The question is which of 8 crystals of space group I-4 has a band gap of 0.921 eV, within 0.090 eV. The band gap is calculated for one candidate at a time with TASK in VASP. Before these calculations, the structures were relaxed with r2SCAN.

The candidates are listed below with their mean atomic mass, which is known beforehand.

| candidate | mean atomic mass (u) |
|---|---|
| AlPSe4 | 62.31 |
| MgCdPb2P4 | 84.38 |
| AlPO4 | 20.33 |
| NiCu2SnS4 | 54.09 |
| Zn2GeSnAs4 | 77.72 |
| Cd2GeSnAs4 | 89.48 |
| Hg2GeSnAs4 | 111.53 |
| ZnCu2GeS4 | 49.17 |

The selection relies on a trend found earlier for crystals of space group I-4: a higher mean atomic mass mostly accompanies a smaller band gap. The first calculation, for MgCdPb2P4, yields a band gap of 0.731 eV. The value lies below the target. Choosing a lower mean atomic mass, the next candidate is Zn2GeSnAs4 at 77.72 u, giving 0.951 eV. This is the crystal that was looked for, and the search stops here.